The mean nearest-neighbour distance of SrSnP (P4/nmm) as a function of thickness of a film with (100) faces

The goal is a mean nearest-neighbour distance of 2.5851 Å for SrSnP (P4/nmm), within 0.0020 Å. We vary the thickness of a film with (100) faces and calculate with PET-OMAD-S in UPET. Calculations are available only at 4.3, 6.5, 8.6 and 10.8 Å.

The first run, at 6.5 Å, gives 2.6150 Å. Too high so far. With one run, the way is unclear. We test 10.8 Å, which gives 2.6305 Å. This step went in the wrong direction. At 4.3 Å, on the other side, the result is 2.5859 Å. The target is reached within the tolerance. In total, three runs were made.